Among 10 crystals that contain boron, we look for a formation energy of -0.292 eV/atom, within 0.040 eV/atom. Calculations with r2SCAN in VASP test the candidates one after another. Earlier calculations give the mean nearest-neighbour distance of each candidate. The table lists them.

| candidate | structure | mean nearest-neighbour distance (Å) |
|---|---|---|
| AlBN2 | P3m1 | 1.6418 |
| Sc2BN3 | P3m1 | 1.8274 |
| Ga5B2N7 | R3m | 1.7768 |
| Si2BP | I-42d | 2.0835 |
| AlInBN3 | P3m1 | 1.7558 |
| InAg2BSe4 | I-4 | 2.2923 |
| Ga2B2SbAsN2 | Pm | 1.8236 |
| Al3GaB2N6 | P31m | 1.7068 |
| GaIn4BN6 | Cm | 1.8700 |
| Mn5SiB2 | I4/mcm | 2.1277 |

We can use a trend here. Earlier results for crystals that contain boron show that the formation energy is mostly higher where the mean nearest-neighbour distance is larger. This points to the next candidate.

Candidate one is Al3GaB2N6. Its calculated formation energy is -1.195 eV/atom.

Below target, so the search turns to a larger mean nearest-neighbour distance. Mn5SiB2 has 2.1277 Å and gives -0.353 eV/atom.

The value is below the target. Next is InAg2BSe4, with a larger mean nearest-neighbour distance of 2.2923 Å. It gives -0.326 eV/atom.

The result matches -0.292 eV/atom within the tolerance. The search among the crystals stops here.